Screening of point defects in crystals that contain mercury by defect formation energy

To identify which of 9 point defects in crystals that contain mercury had a defect formation energy of -0.80 eV within 0.09 eV, the candidates were calculated individually with PET-OMAD-S in UPET 0.3.1.

The table below gives the maximum shift of a host atom of every candidate, as known from previous calculations.

```
candidate    crystal structure                                             defect  max. shift of a host atom (Å)
ZnHgTeS                   P3m1                       Te vacancy, cell of 35 atoms                            2.9
Zn2HgTe2Se               I-4m2                       Te vacancy, cell of 29 atoms                            1.0
HgSe                    P3_121                       Hg vacancy, cell of 23 atoms                            0.3
CdHg5Te6                  P31m  Cd-on-Te antisite (site 2 of 3), cell of 36 atoms                            0.3
Zn3CdHg3Te7                R3m  Hg-on-Zn antisite (site 3 of 3), cell of 42 atoms                            0.1
Cd3HgSe4                 P-43m                Cd-on-Hg antisite, cell of 32 atoms                            0.0
Na2HgSn                  F-43m                       Hg vacancy, cell of 31 atoms                            0.3
ZnCdHgTe3                 Imm2                Zn-on-Cd antisite, cell of 30 atoms                            0.2
Zn3Hg2SeS4                 R3m  Zn-on-Hg antisite (next to 4 S), cell of 30 atoms                            0.2
```

The choice of candidates was guided by earlier results for point defects in crystals that contain mercury, in which the defect formation energy was mostly higher where the maximum shift of a host atom was larger. The first candidate was the Hg vacancy in HgSe, whose defect formation energy came out as 1.44 eV. The value lay above the target, so the search moved to a smaller maximum shift of a host atom. For the Cd-on-Hg antisite in Cd3HgSe4, with 0.0 Å, the calculation gave -0.75 eV. The value agreed with the target of -0.80 eV, so this crystal was taken as the one sought.